A crystal with the chosen minimum direct gap among crystals that contain caesium

Goal: a minimum direct gap of 4.9 eV, within 0.2 eV, among 12 crystals that contain caesium. The minimum direct gap comes from LDA calculations in CP2K, one candidate at a time. Structural relaxation was done beforehand with PBEsol.

Each candidate's mean atomic mass is already available and appears in the table below.

```json
[
  {"candidate": "Cs4P2S5 (Cm)", "mean atomic mass (u)": 69},
  {"candidate": "CsI3 (Pnma)", "mean atomic mass (u)": 128},
  {"candidate": "Cs3As5O9 (P31m)", "mean atomic mass (u)": 54},
  {"candidate": "Cs2Tl2I3Cl3 (R3m)", "mean atomic mass (u)": 116},
  {"candidate": "Cs2AgSbCl6 (Fm-3m)", "mean atomic mass (u)": 71},
  {"candidate": "CsHClF (Ima2)", "mean atomic mass (u)": 47},
  {"candidate": "Cs2InAgF6 (Fm-3m)", "mean atomic mass (u)": 60},
  {"candidate": "CsRb3Se6 (Cm)", "mean atomic mass (u)": 86},
  {"candidate": "Cs2SnCl6 (Fm-3m)", "mean atomic mass (u)": 66},
  {"candidate": "Cs2S3 (Cmc2_1)", "mean atomic mass (u)": 72},
  {"candidate": "CsBrF (I4/mmm)", "mean atomic mass (u)": 77},
  {"candidate": "CsHSO4 (P2_1/c)", "mean atomic mass (u)": 33}
]
```

For crystals that contain caesium, earlier results suggest that a higher mean atomic mass mostly goes with a smaller minimum direct gap, and the choice of candidates follows this.

CsI3 is calculated first and gives 1.8 eV. That is too low, so the next candidate should have a lower mean atomic mass: Cs2AgSbCl6, with 71 u. It gives 2.2 eV. Below target. The next choice is CsHSO4, with a lower mean atomic mass of 33 u, giving 5.4 eV. A straight line through the last two results puts the target at a mean atomic mass of about 39 u. Of those left, CsHClF comes nearest (47 u). It gives 4.9 eV. So this is the crystal that fits the target of 4.9 eV. The search ends after four runs.